At which share of Ge replaced by Sn does the lattice parameter a of GeSeS (P3m1) reach 3.6692 Å, to within 0.0100 Å? Calculations with r2SCAN+D3(BJ)-ATM in the unnamed code are used to find out. Runs are possible at 0, 33.3, 66.7 and 100 % and at no other settings.

The search starts at 0 %. The result there is 3.5061 Å.

With the first run already at an end of the range and its value too low, there was just one direction left to go. Moving that way to 33.3 % gave 3.5872 Å.

A linear estimate from the last two runs puts the target at roughly 67 %. We therefore run at 66.7 %, the closest available setting, and obtain 3.6680 Å.

The value lies inside the tolerance, so the search finishes with three runs.